For BaZrO3 (cubic perovskite), the aim is a density of 6.21 g/cm³ within 0.01 g/cm³, reached by varying the strain along [001] under uniaxial stress. The runs use r2SCAN in the unnamed plane-wave code. Runs can be carried out at -2, -1, 0, +1 and +2 %, and at no other setting.

Starting at 0 %, the calculation returns 6.18 g/cm³.

Physical reasoning fixes the next step. The present value is too low, and stretching a crystal usually lowers its density, so the search continues with -1 %, giving 6.21 g/cm³. The target of 6.21 g/cm³ is thereby met within the tolerance, and the search ends after two runs.